**Finding the biaxial strain in the (0001) plane at which Ti (hcp) reaches a target basal-plane Drude plasma energy**

This section seeks the biaxial strain in the (0001) plane that brings the basal-plane Drude plasma energy of Ti (hcp) to 3.81 eV, within 0.01 eV. The calculations are done with PW91 in VASP. Only the settings -1.5, 0, +1.5 and +3 % were available for the runs.

Starting at +1.5 %, the calculation gives 3.92 eV. Since the value is too high and one run alone cannot show the direction, a second run follows at -1.5 %, giving 3.67 eV.

The last two runs, joined by a straight line, place the target at about +0.2 %. At 0 %, the nearest setting to that, the result is 3.81 eV. This is within the tolerance, so the search ends here.